## Locating a prescribed ionisation energy within a set of films that contain cadmium

The search covers 17 films that contain cadmium. The target is an ionisation energy of 5.85 eV with a tolerance of 0.07 eV, and each candidate is calculated singly with PBE0@PBE in GPAW. Before these calculations, all structures had been relaxed with PBE. The band gap of every candidate is known from earlier calculations. The following table collects these values.

| candidate | crystal structure | film | band gap (eV) |
|---|---|---|---|
| ZnCdSeS(11-20) | P3m1 | 4.1 Å | 4.173 |
| CdHgS2(11-20) | R3m | 6.3 Å | 2.813 |
| Cd3Te2S(10-10) | – | 12 Å, S at the surface | 2.313 |
| Cd4SeS3(010) | Cm | 8.5 Å | 3.290 |
| Tl2CdSnTe4(100) | I-42m | 4.3 Å | 1.873 |
| Zn2CdSe3(010) | Imm2 | 6.2 Å | 3.240 |
| CdSe2(001) | Pa-3 | 13.5 Å | 2.083 |
| BeCdTeSe(11-20) | P3m1 | 8.3 Å | 3.270 |
| CdTe(11-20) | wurtzite | 11.7 Å | 2.719 |
| MgCdTe2(11-20) | R3m | 13.9 Å | 3.030 |
| Mg3CdO4(010) | C2/m | 7.7 Å | 2.994 |
| CdS(11-20) | wurtzite | 4.2 Å | 3.977 |
| CaCd2As2(11-20) | P-3m1 | 4.5 Å | 2.248 |
| CdPbSeS(11-20) | R3m | 4.2 Å | 3.408 |
| CdF2(111) | fluorite | 15.9 Å | 5.814 |
| ZnCd3Te2Se2(11-20) | P3m1 | 11.1 Å | 2.584 |
| ZrCdSeC(11-20) | P3m1 | 8.0 Å | 2.173 |

For films that contain cadmium, those with a larger band gap have mostly shown a higher ionisation energy in earlier results. The choice of the next candidate follows this pattern.

The first candidate is ZnCdSeS(11-20). Its ionisation energy comes out as 7.24 eV.

The result is above the target. Moving to a smaller band gap leads to MgCdTe2(11-20), whose band gap is 3.030 eV. The calculation gives 6.39 eV.

Fitting a straight line through the last two results points to a band gap of about 2.304 eV. Cd3Te2S(10-10) is the closest candidate left, at 2.313 eV, and gives 6.39 eV.

The target lies below this value. The next crystal should have a smaller band gap, and Tl2CdSnTe4(100), at 1.873 eV, is chosen. Its result is 5.91 eV.

This crystal is therefore the one sought, and the search ends.